Which of 10 films with (11-20) faces has an electron affinity of 3.5 eV, within 0.1 eV? We calculate the electron affinity one candidate at a time with PBE+D3 in SIESTA. The crystal structures had been relaxed with PBEsol before these calculations. For each candidate, the band gap is known from earlier calculations and is shown below.

```
candidate          crystal structure    film  band gap (eV)
GaAlAs2(11-20)                  P3m1   4.0 Å           1.96
MgZn2CdO4(11-20)                P3m1   6.6 Å           1.61
InAlN2(11-20)                   P3m1   9.9 Å           1.14
MgCdTeS(11-20)                  P3m1   4.3 Å           2.94
Al4GaSb3P2(11-20)                R3m   8.3 Å           0.81
GaIn2As3(11-20)                 P3m1   6.3 Å           0.41
AlGa4Sb5(11-20)                  R3m   8.7 Å           0.67
In5BiSb4(11-20)                  R3m   7.0 Å           0.16
LaAlO3(11-20)                   R-3c   8.0 Å           3.87
AlInO3(11-20)                    R3c  10.3 Å           1.90
```

The choice is guided by earlier results for films with (11-20) faces: where the band gap is larger, the electron affinity is mostly smaller.

The calculation for InAlN2(11-20), the first candidate, yields an electron affinity of 4.0 eV. Since the value is above the target, we turn to GaAlAs2(11-20), with a larger band gap of 1.96 eV. It returns 3.6 eV. That meets the target of 3.5 eV within the tolerance. The search ends here, after two runs.